# Search over strain along [0001] under uniaxial stress for a target density in Al3GaO6 (R-3)

For Al3GaO6 (R-3), we vary the strain along [0001] under uniaxial stress until the density matches 4.30 g/cm³ within 0.01 g/cm³. All runs use PBEsol in VASP. The available settings are limited to -3, -1.5, 0, +1.5 and +3 %.

The first run, at -1.5 %, gives 4.39 g/cm³.

We know that stretching a crystal usually lowers its density. As the present value is too high, the search continues with +1.5 % and obtains 4.30 g/cm³.

This satisfies the tolerance, and the search concludes.